**Adjusting biaxial strain in the (0001) plane to reach a target minimum direct gap in GaInSeS (P-6m2)**

For GaInSeS (P-6m2), the biaxial strain in the (0001) plane is sought at which the minimum direct gap equals 1.08 eV to within 0.04 eV. The calculations employ HSE06@PBE and were run in GPAW. The geometries were not relaxed in the present calculations. They had been relaxed earlier with PBE+D3(BJ). It should be noted that results can be obtained only at -2, -1, 0, +1 and +2 %.

The initial run was made at 0 % and produced 1.30 eV. The result lies above the target. Since one run alone does not indicate the direction of change, a further calculation was performed at +2 %. It gave 0.88 eV. On a straight-line estimate through the last two results, the target lies at about +1.0 %. The next run was therefore made at +1 %, the nearest possible setting, and gave 1.09 eV. The tolerance is met, and the search is accordingly closed.